Which of 12 crystals of space group R-3m has a longitudinal speed of sound of 5.931 km/s, within 0.200 km/s? To answer this, the longitudinal speed of sound was calculated one candidate at a time using r2SCAN in VASP 6.6.1. The table below gives the volume per atom for each candidate, taken from earlier calculations.

```
candidate   volume per atom (Å³)
K4CdP2                      36.1
Y3GaN4                      13.3
MgSn3C4N8                   14.7
Rh                          13.8
Cd2SeS                      21.7
YSc2AlN4                    11.4
YTlSe2                      29.1
CoPdO2                      10.3
Mg2Al3GaO8                   9.7
SrCaO2                      15.5
Sn2SeO3                     17.1
MnS                         17.2
```

Among crystals of space group R-3m, previous results suggest that when the volume per atom is larger, the longitudinal speed of sound is mostly lower, so this relation was used to select candidates. The first candidate is CoPdO2, whose longitudinal speed of sound comes out as 6.688 km/s. Because the last result is too high, Rh was taken next, as its volume per atom of 13.8 Å³ is larger, and the calculation gives 6.048 km/s. That is within the tolerance, which identifies this crystal as the one being searched for.